We seek the strain along [001] under uniaxial stress at which the volume per atom of Ti3Mo5N8 (Pmm2) equals 10.05 Å³ to within 0.01 Å³. The calculations use r2SCAN as implemented in VASP 6.6.1. Runs are limited to -1.5, 0, +1.5 and +3 %, and no intermediate settings are available.

We begin at 0 %, which gives 9.88 Å³. Physically, stretching a crystal usually gives it more volume. As the value so far is too low, the next run was made with +3 %, which yields 10.05 Å³. This lies within the tolerance, and the search is complete after two runs in total.